Which of the films that contain aluminium has the wanted surface energy

The task is to find, among 10 films that contain aluminium, one whose surface energy is 0.95 J/m² within 0.03 J/m². The surface energy comes from EAM calculations in LAMMPS, run for one candidate at a time. Here is the mean nearest-neighbour distance of each candidate, taken from earlier calculations:

| candidate | crystal structure | film | mean nearest-neighbour distance (Å) |
|---|---|---|---|
| AlCuAg2(11-20) | P3m1 | 7.1 Å | 2.6628 |
| Al3Ni2(11-20) | P-3m1 | 4.0 Å | 2.4615 |
| Al2Co(10-10) | P-3m1 | 9.5 Å | 2.4895 |
| AlPb(100) | C2/m | 21.1 Å | 2.9769 |
| Al2Cu(100) | C2/m | 8.0 Å | 2.6159 |
| AlCu8(100) | I4/mmm | 7.6 Å | 2.5314 |
| AlAg3(100) | Pmmn | 4.6 Å | 2.7891 |
| AlCu3(001) | Pmmn | 9.1 Å | 2.5067 |
| TiAl2(001) | I4_1/amd | 18.1 Å | 2.8215 |
| AlCoAgPt(110) | F-43m | 4.3 Å | 2.5994 |

In earlier results for films that contain aluminium, the mean nearest-neighbour distance and the surface energy mostly move in opposite directions. A larger mean nearest-neighbour distance therefore points to a lower surface energy, and that guides the choice. The search begins with Al3Ni2(11-20), which gives 1.59 J/m². Too high. The next candidate is AlAg3(100), whose mean nearest-neighbour distance is larger at 2.7891 Å, and it gives 0.94 J/m². That matches the target within the tolerance, so the search stops with this crystal.